The aim is the pressure that brings the lattice parameter c of In3Sb2P (I4/mmm) to 17.8697 Å, within 0.0200 Å. Calculations with PBE in VASP answer this. Computations were restricted to 0, 1, 2 and 3 GPa.

The calculation at 3 GPa comes first and gives 17.6590 Å.

1 GPa is chosen next because the value is too low and pressure usually shortens the lattice parameters. It gives 17.8567 Å. This is within tolerance of the target, and the search ends.